### Locating a chosen mean nearest-neighbour distance among crystals of space group Pm that contain sulfur

We ask which of 10 crystals of space group Pm that contain sulfur has a mean nearest-neighbour distance of 2.5160 Å, within 0.0300 Å. We compute the mean nearest-neighbour distance for one candidate at a time with r2SCAN in the unnamed plane-wave code. The mean atomic mass is already known for every candidate, as listed below.

| candidate | mean atomic mass (u) |
|---|---|
| Li2Sb2Se3S | 65.80 |
| Zr2As3PS12 | 45.72 |
| Zr2BiAs3S12 | 55.61 |
| Mg2Cd2TeS3 | 62.15 |
| MgMnCu4Si2S8 | 40.38 |
| Zr2As3S12N | 44.77 |
| KNaH2SeS | 29.19 |
| Al2Cu2S3O | 36.65 |
| Mg2Hg2TeSe2S | 95.92 |
| Li2SeC2SN2 | 22.12 |

Previous results on crystals of space group Pm that contain sulfur indicate that the mean nearest-neighbour distance is mostly larger where the mean atomic mass is higher. The search relies on this trend.

1. The first candidate is Mg2Hg2TeSe2S. Its mean nearest-neighbour distance comes out as 2.5842 Å.
2. The result is too high. We therefore pick a crystal with a lower mean atomic mass: Li2Sb2Se3S, at 65.80 u. It gives 2.5978 Å.
3. Li2Sb2Se3S departs from the expected trend. Its result lies further from the target. Other factors besides the mean atomic mass must matter. Since the value is above the target, we try Mg2Cd2TeS3, with a lower mean atomic mass of 62.15 u. This gives 2.5096 Å.

The target, 2.5160 Å, is thus met by this crystal. In total the search took three runs.